Finding the strain along [001] under uniaxial stress that gives MgCdTe2 (I-42d) a chosen volume per atom

Using PBE in VASP 6.6.1, we look for the strain along [001] under uniaxial stress that brings the volume per atom of MgCdTe2 (I-42d) to 35.394 Å³, within 0.010 Å³. Keep in mind that the settings are fixed in advance. Only 0, +1, +2 and +3 % can be used.

At 0 %, the first run gives a value of 35.320 Å³.

To correct a value that is too low, we use the fact that stretching a crystal usually gives it more volume. This leads to +1 %, and the run gives 35.394 Å³. Since this is close enough to 35.394 Å³, the search is complete.